Here we search for the strain along [100] under uniaxial stress at which the transverse strain of Si5SnC4 (Cm) equals 0.3 % to within 0.1 %, using PBEsol in VASP 6.6.1. Calculations are only available at the following settings: -2, -1, +1 and +2 %.

The starting point is +1 %, with a result of -0.3 %.

With the value too low at this point, the physics helps: a crystal that is stretched in one direction usually shrinks across it. Following that, the next setting is -1 %, which gave 0.3 %.

That is inside the tolerance for a target of 0.3 %, so we stop after two runs.